This search looks for a band gap of 2.6 eV, within 0.3 eV, among 12 crystals of two elements. Each candidate is calculated in turn, using LDA in PySCF. The structures used here come from an earlier relaxation with HSE06+D3. The mean atomic mass is already known for each candidate:

| candidate | mean atomic mass (u) |
|---|---|
| SbS2 (C2/m) | 61.96 |
| HfS3 (P2_1/m) | 68.67 |
| Bi2Te3 (R3m) | 160.15 |
| MoSe2 (P6_3/mmc) | 84.63 |
| Te2C (rutile) | 89.07 |
| AuCl3 (P2_1/c) | 75.83 |
| HgCl2 (Pnma) | 90.50 |
| HgCl2 (CdI2 type) | 90.50 |
| InSe (P6_3/mmc) | 96.90 |
| CO2 (rutile) | 14.67 |
| Se2C (rutile) | 56.65 |
| CO2 (Pa-3) | 14.67 |

The search relies on a rule for crystals of two elements. From earlier results, those with a higher mean atomic mass mostly show a smaller band gap.

Candidate 1 is HfS3, with a result of 1.0 eV. Too low. We pick a candidate with a lower mean atomic mass, SbS2 (61.96 u). The result is 0.7 eV. Against the rule of thumb, SbS2 moved away from the target. Other factors than mean atomic mass matter too. We go on. Since the value falls short of the target, the next candidate should have a lower mean atomic mass. This is CO2 (rutile), at 14.67 u, which yields 7.7 eV. The last two results give a linear estimate: a mean atomic mass of about 49.12 u. Of the candidates left, Se2C is closest, at 56.65 u. It gives 2.4 eV. This is the crystal the search looked for.